The question addressed here is what thickness of a film with (001) faces gives ZnSiO3 (C2/m) an ionisation energy of 7.635 eV, allowing a deviation of 0.003 eV. It is answered by calculations with PBEsol in GPAW. The available settings are limited to 5.5, 11, 16.6 and 22.1 Å.

The value obtained at 16.6 Å, the starting point, is 7.642 eV. This is above the target. Since a single run does not show which direction to take, a second run is made at 11 Å, giving 7.634 eV. The result is within the tolerance, so no further runs are needed. The search required two runs in total.